We want to find, among 13 crystals of the WC type, one whose electron–phonon coupling constant is 1.307 to within 0.030. Each candidate is calculated in turn with r2SCAN in the unnamed plane-wave code. The following table gives the Drude plasma energy of the candidates, as found in earlier calculations.

| candidate | Drude plasma energy (eV) |
|---|---|
| MoP | 5.5 |
| InAg | 7.6 |
| TiAl | 4.8 |
| PtRu | 6.8 |
| MoGe | 3.5 |
| AlNi | 6.3 |
| LiPt | 7.1 |
| RhRu | 7.7 |
| MoN | 7.8 |
| WC | 3.1 |
| AlCu | 6.1 |
| LiAg | 7.7 |
| AgPt | 7.2 |

For crystals of the WC type, a higher Drude plasma energy mostly goes with a larger electron–phonon coupling constant, as earlier results show. We use this to choose among the candidates. We begin with AlCu, which gives 0.225. The value lies below the target, so the next candidate should have a higher Drude plasma energy. We choose MoN (7.8 eV) and obtain 1.307. The result agrees with 1.307 within the tolerance, so this is the crystal that was sought.